### Screening films that contain antimony for a target density of states near the Fermi level

For 12 films that contain antimony I look for a density of states near the Fermi level of 0.885 states/eV per atom, allowing 0.020 states/eV per atom. The density of states near the Fermi level is calculated in GPAW with PBEsol, one candidate after another.

For each candidate, the table gives its mean nearest-neighbour distance from earlier calculations.

| candidate | crystal structure | film | mean nearest-neighbour distance (Å) |
|---|---|---|---|
| Cu2Sb(100) | P4/nmm | 5.9 Å | 2.51 |
| Mn2Sb(100) | P4/nmm | 7.7 Å | 2.58 |
| Cu2Au2SnSb(001) | – | 13 Å, Sb at the surface | 2.70 |
| La2Sb2PTe(100) | – | 9 Å, P at the surface | 2.86 |
| TiFeSb(110) | half-Heusler | 6.2 Å | 2.44 |
| In5Bi3Sb2(100) | – | 12 Å, Sb at the surface | 3.02 |
| Y2SnSb3(001) | – | 9 Å, Y at the surface | 3.04 |
| Mn3Sb2P(10-10) | – | 10 Å, P at the surface | 2.56 |
| Al5Sb2As3(11-20) | – | 9 Å, Sb at the surface | 2.59 |
| Sb3As(0001) | – | 15 Å, As at the surface | 2.86 |
| Au3Sn8Sb4(001) | – | 10 Å, Sb at the surface | 2.79 |
| VSbTe4(100) | Pmn2_1 | 5.4 Å | 2.62 |

Earlier results for films that contain antimony show that those with a larger mean nearest-neighbour distance mostly have a lower density of states near the Fermi level, and I use this to guide the choice.

1. Beginning with La2Sb2PTe(100), I get 0.619 states/eV per atom.
2. The result stays under the target, so the next candidate should have a smaller mean nearest-neighbour distance. For VSbTe4(100), with 2.62 Å, I get 0.521 states/eV per atom.
3. Contrary to the rule of thumb, VSbTe4(100) lands further from the target. The mean nearest-neighbour distance evidently does not decide everything, and the search goes on. Since the result lies below the target, I choose a candidate with a smaller mean nearest-neighbour distance. It is TiFeSb(110) (2.44 Å), and the result is 0.881 states/eV per atom.

This is the crystal I was looking for.